Screening crystals that contain arsenic for a specified minimum direct gap

The aim here is to identify, among 9 crystals that contain arsenic, a crystal whose minimum direct gap equals 2.26 eV within 0.08 eV. Candidates are calculated one after another with PBEsol in VASP.

The formation energy of each candidate is known from earlier calculations and is listed below.

```
candidate,structure,formation energy (eV/atom)
In6AsP5,P-4m2,-0.20
Cs4As3Cl3,Cm,-1.07
Al2Ga6As7P,P3m1,-0.34
NbAsO4,P-1,-2.13
Al5SbAs2P2,Imm2,-0.39
Ga4AsP3,Cm,-0.38
ScAsO4,I4_1/amd,-2.33
Ga6SbAs2P3,Cm,-0.29
K4NiPdAs4,C2/m,-0.45
```

Among crystals that contain arsenic, a higher formation energy has in earlier results mostly gone together with a smaller minimum direct gap. The search draws on this tendency.

Cs4As3Cl3 is calculated first and gives 0.46 eV.

Being too low, this value points to a crystal with a lower formation energy. ScAsO4, with −2.33 eV/atom, is calculated next and gives 3.64 eV.

The result lies above the target. A candidate with a higher formation energy is therefore selected, namely NbAsO4, at −2.13 eV/atom, and its calculation yields 2.31 eV.

This crystal is therefore the one sought, and the search ends.